# Searching crystals of space group F222 for a wanted bulk modulus

This search asks which of 11 crystals of space group F222 reaches a bulk modulus of 167 GPa, within 3 GPa. We use SevenNet-0 in SevenNet 0.13.0 and calculate one candidate at a time. Before starting, it helps to look at the mean nearest-neighbour distance of the candidates, which earlier calculations have already provided.

```
candidate,mean nearest-neighbour distance (Å)
TiMoSi2Ge2,2.5717
TiVSi4,2.5264
Hf3Co4Ni2Si6,2.3682
ScVGe4,2.6951
TiNbGe4,2.6797
TiWSi2Ge2,2.5905
HfCoNiSi2,2.3702
ZrVGe4,2.6981
TiVGe4,2.6278
LuVGe4,2.7258
TiNbSi4,2.5675
```

Our choice was guided by earlier results for crystals of space group F222, which show that those with a larger mean nearest-neighbour distance mostly have a lower bulk modulus.

1. The first candidate is Hf3Co4Ni2Si6, and its bulk modulus comes out as 175 GPa.
2. That is too high. The next candidate should have a larger mean nearest-neighbour distance, so we choose HfCoNiSi2, with 2.3702 Å, and obtain 176 GPa.
3. The result for HfCoNiSi2 moved away from the target, against the rule of thumb. So the mean nearest-neighbour distance is not all that counts, and we continue the search. We need to bring the value down, so the next crystal should have a larger mean nearest-neighbour distance. We pick TiVSi4 (2.5264 Å) and get 168 GPa.

This is the crystal we were looking for, so the search ends here after three runs.